Which of 8 crystals of space group I4/mcm has an effective hole mass of 2.61 mₑ, within 0.07 mₑ? The effective hole mass is calculated with PBEsol in Quantum ESPRESSO, one candidate at a time.

The band gap of each candidate is known from earlier calculations. The values are listed below.

```
candidate  band gap (eV)
AlTlF4              4.12
SrHfO3              4.19
CsHF2               6.59
K4PbTe3             1.01
KHBr2               4.42
K3ZnH5              3.52
CdTiO3              1.77
RbInTe2             1.00
```

In earlier results for crystals of space group I4/mcm, the band gap and the effective hole mass mostly rise together. A larger band gap thus points to a larger effective hole mass. This guides the choice.

First comes KHBr2. Its result is 0.96 mₑ.

The result is too low. We turn to a larger band gap and choose CsHF2 (6.59 eV). It yields 2.56 mₑ.

This crystal meets the target of 2.61 mₑ. No more candidates need testing.